Crystals of space group R3: finding a match for a target Debye temperature

Here we have 10 crystals of space group R3, and we want the one whose Debye temperature is 404.3 K, within 10.0 K. We'll compute Debye temperature candidate by candidate with SevenNet-l3i5 in SevenNet 0.13.0.

What we do know up front is the mean atomic mass of every candidate:

```
candidate   mean atomic mass (u)
ScAlO3                        24
MgZnSn2O6                     42
AlGaIn2O6                     42
CoNi3O6                       33
HfZn2GeO6                     48
HfZn2SiO6                     43
HfZn2SnO6                     52
Ta3Nb3HgSn                   143
YScAl2O6                      28
Lu2GaInO6                     63
```

In crystals of space group R3, the trend from earlier results is that the Debye temperature is mostly lower where the mean atomic mass is higher. We'll let that guide the choice.

We start with HfZn2SnO6, and its Debye temperature comes out at 450.3 K. Too high. Next is Lu2GaInO6, whose mean atomic mass is higher at 63 u, and it gives 402.1 K. That's within the tolerance of the target, so we have found our crystal.